Which of 12 crystals of space group Pmmm has a mean nearest-neighbour distance of 2.49 Å, within 0.02 Å? We calculate the mean nearest-neighbour distance one candidate at a time with PBEsol in the unnamed plane-wave code.

We start from the known mean atomic mass of all candidates:

```
candidate   mean atomic mass (u)
ZnAgPt2                      141
ZnCd3O4                       58
CoNiPd4Sn2                    98
InFe3Ir4                     131
TiGeO4                        31
Al4CoNi2Ir                    60
Ti3NbMn4                      57
Ti3MoSi4                      44
MnInNiRh                      83
VNi4Mo                        64
CoCuAgSn                      87
IrRuWMo                      143
```

Among crystals of space group Pmmm, a higher mean atomic mass mostly goes with a larger mean nearest-neighbour distance, according to earlier results. This guides our choice of candidates.

The first candidate is CoCuAgSn, and its mean nearest-neighbour distance comes out as 2.63 Å. The result exceeds the target. Next comes Al4CoNi2Ir, whose mean atomic mass is lower at 60 u, and it yields 2.48 Å. The result satisfies the target 2.49 Å, so the search ends here. It takes two runs.